Exercise: at which pressure does the lattice parameter a of Si3GeC2 (Cmc2_1) reach 2.983 Å, within 0.005 Å? We answer this with PBEsol calculations in GPAW. Consider only 0, 4, 8 and 16 GPa, since runs at any other setting are not possible here.

At 0 GPa, the calculation yields 3.034 Å. With the value too high, the next setting is chosen on the side indicated by the fact that pressure usually shortens the lattice parameters. This is 8 GPa, and the result is 2.986 Å. The value is accepted. In total, two runs were made.